**Adjustment of uniaxial strain along z toward a set volume per atom for Ti (hcp)**

The aim was to find the uniaxial strain along z at which the volume per atom of Ti (hcp) reached 17.74 Å³, within 0.03 Å³. Calculations with r2SCAN in the unnamed code were used. Runs were possible only at 0, +0.5, +1, +1.5, +2, +2.5 and +3 %.

The first run, at +0.5 %, gave 17.41 Å³. It is known that stretching a crystal usually gives it more volume. Because the current value was too low, +1.5 % was chosen next. It gave 17.58 Å³. From a straight line through the last two points, the target lay at about +2.44 %. A run at the nearest available setting, +2.5 %, returned 17.76 Å³. This was close enough to 17.74 Å³ to end the search. In total it took three runs.